Suppose we need NbPb2BiO6 (Amm2) with a density of 7.399 g/cm³, within 0.010 g/cm³. Which strain along [001] under uniaxial stress achieves this? Calculations with CHGNet 0.3.0 in the chgnet package will tell. Calculations are available only at the following settings: -2, -1, 0, +1 and +2 %.

A first calculation at 0 % returns 7.294 g/cm³. Physics tells us that stretching a crystal usually lowers its density. With the current value too low, the search moves to −1 %, which gives 7.350 g/cm³. Drawing a straight line through the last two points gives an estimate of about −1.9 %. We run the nearest setting, −2 %, and get 7.396 g/cm³. Here the result meets the target within the tolerance, and the search is complete after three runs.